## Screening of crystals with the spinel structure for a given minimum direct gap

We looked for a minimum direct gap of 2.54 eV, within 0.10 eV, among 12 crystals with the spinel structure. One candidate at a time was calculated with PBEsol in VASP 6.6.1.

Previous calculations give the formation energy of all candidates. They are summarised in the table that follows.

| candidate | formation energy (eV/atom) |
|---|---|
| Lu2HgS4 | −1.561 |
| CaAl2S4 | −1.295 |
| Ag2MoO4 | −1.180 |
| In2CdSe4 | −0.524 |
| Al2HgS4 | −0.879 |
| K2MoO4 | −2.132 |
| MgSc2O4 | −3.380 |
| Zn2SiO4 | −2.014 |
| Lu2CdSe4 | −1.474 |
| Y2MgSe4 | −1.695 |
| MgIr2O4 | −1.061 |
| MgGa2O4 | −2.248 |

In earlier results for crystals with the spinel structure, crystals whose formation energy is higher mostly have a smaller minimum direct gap. We rely on this trend when selecting candidates.

The first candidate was K2MoO4, with a minimum direct gap of 4.62 eV. The last result exceeded the target. We therefore moved to a higher formation energy and calculated MgIr2O4 (−1.061 eV/atom), obtaining 1.03 eV. Drawing a straight line through the last two results gives a formation energy of about −1.511 eV/atom for the target. We chose Lu2CdSe4, at −1.474 eV/atom, and obtained 0.56 eV. Lu2CdSe4 did not follow the rule of thumb, since its result lay further from the target. The formation energy is thus only a partial guide. Since the value was below the target, we chose a crystal with a lower formation energy. The choice was Zn2SiO4, at −2.014 eV/atom, which gave 2.50 eV. It is therefore the crystal that was looked for. The search required four runs.